## Mean nearest-neighbour distance among crystals that contain titanium

We look for a mean nearest-neighbour distance of 2.2462 Å, within 0.0300 Å, among 14 crystals that contain titanium. Each candidate gets its own PBEsol calculation in Quantum ESPRESSO. The following table gives the mean atomic mass, known in advance, for all candidates:

| candidate | structure | mean atomic mass (u) |
|---|---|---|
| Zr2Hf2TiN5 | Immm | 66 |
| Ca2TiPbO6 | I4/m | 43 |
| TiSnO4 | P6_3mc | 38 |
| TiAgIr2 | P4/mmm | 135 |
| Mg2TiGeO6 | C2/m | 27 |
| Ti2CuMo9 | C2/m | 85 |
| Ti2PdRuGe4 | Pm | 74 |
| Ti6AlInC2 | Fm-3m | 45 |
| Ti2SnB | P6_3/mmc | 56 |
| Ti2NbRu3 | P4/mmm | 82 |
| Hf3TiN2 | Amm2 | 102 |
| TiZn3 | Cu3Au type | 61 |
| Ti12In2TlSn | P-6m2 | 70 |
| HfTi2NbO8 | P422 | 41 |

Earlier work on crystals that contain titanium links mean atomic mass to mean nearest-neighbour distance. A higher mean atomic mass mostly comes with a larger mean nearest-neighbour distance. The choice of candidates follows this.

The search begins with TiZn3. The result is 2.7214 Å. This is too high. The next candidate should have a lower mean atomic mass. Mg2TiGeO6, at 27 u, gives 1.9472 Å. By a linear estimate, the target corresponds to a mean atomic mass of about 40 u. Among those left, HfTi2NbO8 (41 u) is closest. The calculation gives 1.9210 Å. Contrary to the rule of thumb, HfTi2NbO8 moved the result away from the target. The mean atomic mass does not account for everything. More candidates follow. Since the result is too low, the next choice is Ti2SnB, with a higher mean atomic mass of 56 u. The calculation gives 2.3844 Å. A linear estimate from the last two results points to a mean atomic mass of about 52 u. The closest candidate left is Ti6AlInC2, with 45 u. Its result is 2.2577 Å. Its result meets the target of 2.2462 Å. This crystal is the answer.